Tuning the band gap of Al2CuAgSe4 (I-4) by varying the biaxial strain in the (001) plane

Using PBE+D3(BJ) in CP2K 2026.2, we searched for the biaxial strain in the (001) plane at which the band gap of Al2CuAgSe4 (I-4) came to 0.98 eV, within 0.01 eV. Before these calculations, all structures had been relaxed with PBEsol. Because runs were possible at -2, -1, 0, +1 and +2 % only, the search was restricted to this set of settings.

The first setting tried was 0 %, and the result was 0.95 eV.

The value was below the target. Since one run could not show the direction, a second run was made at +1 %, which gave 0.92 eV.

A linear estimate based on the last two runs gave about -1.0 %. The run at the nearest available setting, -1 %, gave 0.98 eV.

This met the target of 0.98 eV within the tolerance, so the search was complete.

The runs were recorded in the table below in the same order as they were made.

```
strain (%)  band gap (eV)
0                    0.95
1                    0.92
-1                   0.98
```